**Screening crystals of space group F-43m for a target formation energy**

To find a formation energy of -2.7586 eV/atom within 0.1000 eV/atom among 14 crystals of space group F-43m, candidates are calculated one at a time with PBEsol in Quantum ESPRESSO.

Earlier calculations give the following values of mean nearest-neighbour distance for the candidates.

```
candidate	mean nearest-neighbour distance (Å)
FeNi4CuS8	2.1784
NaLiTi4O8	2.0050
MgAgAuSn	2.9054
Li2AgGe	2.6763
BaSrHfTiO6	2.1524
Na2HgSn	3.1172
Na2LiPb	3.1838
MgZrInIr	2.8377
Li2GaRh	2.5591
SrHfNbPbO6	2.1851
AlCo4CuSe8	2.3580
Na2CdPb	3.1752
CsRbSnCl6	2.7086
LiMgCdPd	2.7716
```

Previous results for crystals of space group F-43m link a larger mean nearest-neighbour distance mostly to a higher formation energy, and the choice is based on this.

For the first candidate, Na2HgSn, the formation energy is -0.2423 eV/atom. Being too high, the result calls for a smaller mean nearest-neighbour distance. SrHfNbPbO6, with 2.1851 Å, gives -2.7375 eV/atom. This is within tolerance: SrHfNbPbO6 gives -2.7375 eV/atom, found in two runs.